Among 12 films that contain sulfur, a crystal with an electron affinity of 1.531 eV ± 0.050 eV is sought. Candidates are calculated one by one with r2SCAN in VASP 6.6.1. The calculations used structures previously relaxed with PBE.

Values of the band gap from earlier calculations are given for each candidate in the table below.

\begin{tabular}{lrrr}
\hline
candidate & crystal structure & film & band gap (eV) \\
\hline
TiSnS4(110) & Imma & 7.6 Å & 0.836 \\
CoSbS(100) & Pmn2\_1 & 3.6 Å & 0.334 \\
BiSI(010) & Pnma & 8.3 Å & 2.436 \\
Cd5Te4S(11-20) & R3m & 9.2 Å & 1.750 \\
BaS(110) & rock salt & 9.1 Å & 2.516 \\
InAgS2(110) & I-42d & 8.4 Å & 1.492 \\
Ge3TeSeS(010) & Cm & 10.0 Å & 0.856 \\
LiCrSeS(11-20) & R3m & 7.2 Å & 0.376 \\
MgBe2Pb2S5(100) & C2/m & 6.4 Å & 1.015 \\
Pb3TeSeS(11-20) & P3m1 & 8.9 Å & 1.487 \\
ZnCdSeS(11-20) & P3m1 & 6.1 Å & 2.425 \\
GeSnTeS(010) & Cm & 8.4 Å & 1.006 \\
\hline
\end{tabular}

Among films that contain sulfur, a larger band gap mostly goes with a smaller electron affinity, according to earlier results. The choice of the next candidate follows this trend. Run 1: LiCrSeS(11-20), electron affinity 4.692 eV. Above target, so the next choice is BaS(110), with a larger band gap of 2.516 eV. It yields 1.540 eV. With a deviation from 1.531 eV inside the tolerance, this crystal is the one sought.